### BN (P-6m2): the biaxial strain in the (0001) plane required for a specified mean nearest-neighbour distance

We searched for the biaxial strain in the (0001) plane that brought the mean nearest-neighbour distance of BN (P-6m2) to 1.429 Å, within 0.003 Å, using optB88-vdW calculations performed with VASP. The grid of settings comprised -4.5, -3, -1.5 and 0 % only.

The initial setting was 0 %, giving 1.449 Å.

The result was too high. It is known that stretching a crystal usually moves its atoms apart. The search therefore moved to -3 %, and this run gave 1.406 Å.

According to a linear estimate based on the last two runs, the target lay at about -1.4 %. The next run was therefore made at -1.5 %, giving 1.428 Å.

The value was within the tolerance, and the search was complete after three runs.